We sought the biaxial strain in the (001) plane at which the volume per atom of ZrHfO4 (I4_1/a) reaches 10.910 Å³ within 0.020 Å³, using PBEsol calculations in VASP. Calculations are available only at the following settings: -1, -0.5, 0, +0.5 and +1 %.

The first setting, 0 %, gives a value of 10.945 Å³.

Because stretching a crystal usually gives it more volume, a value that is too high indicates on which side the target lies. The next run was therefore made at −1 % and yielded 10.775 Å³.

The target lies between the results at −1 % and 0 %, so the next run was made at −0.5 %. It gives 10.859 Å³.

Although the target of 10.910 Å³ is bracketed by the results at the adjacent settings −0.5 % and 0 %, neither result lies within the tolerance. Of the two, 0 % comes closest, giving 10.945 Å³. Interpolating linearly between them places the target near −0.20 %.